The task was to find the pressure that brought the mean nearest-neighbour distance of Sr2MoO4 (I4/mmm) to 2.135 Å, within 0.002 Å. Calculations were done with PBE in CP2K. The search was limited to the settings for which runs were possible, namely 0, 2, 4 and 8 GPa.

We started at 8 GPa, which gave 2.115 Å.

The result so far was too low. It is known that pressure usually brings the atoms closer together, so 4 GPa was chosen next and gave 2.134 Å.

This was within the tolerance, and the search ended after two runs.